At which biaxial strain in the (001) plane does ZrHf2TiO8 (P-42m) reach a density of 8.16 g/cm³, within 0.01 g/cm³? We settle this with r2SCAN calculations done in VASP. The setup allows runs at -1, -0.5, 0, +0.5 and +1 % only, and nothing in between.

The first run, at 0 %, gives 8.07 g/cm³.

Our current value was too low. Physics helps here: stretching a crystal usually lowers its density. That fixes the side of the next setting, -1 %, and the run there gave 8.17 g/cm³. That meets the target of 8.16 g/cm³ within the tolerance, which ends the search after two runs.